At which biaxial strain in the (001) plane does the volume per atom of PtSi (Pnma) reach 15.82 Å³, to within 0.03 Å³? Calculations with PBE in GPAW answer this. Runs are possible only at -1.2, 0, +1.2 and +2.4 %.

A first run is made at 0 %. It gives 15.42 Å³. The value so far is too low. Since stretching a crystal usually gives it more volume, the next setting is +2.4 %, on the side this points to. It gives 15.82 Å³. This lies close enough to the target of 15.82 Å³, and the search stops after two runs.